The question is which pressure brings the mean nearest-neighbour distance of ZrVSiGe (Pmm2) to 2.548 Å within 0.002 Å. It is answered by runs with PBEsol in GPAW 26.7.0. The available settings are limited to 0, 2.5, 5, 7.5 and 10 GPa.

The search starts at 0 GPa. The result is 2.561 Å. So far the value is too high. It is known that pressure usually brings the atoms closer together. This points to 2.5 GPa as the next setting. The result is 2.549 Å. This meets the target of 2.548 Å. The search took two runs.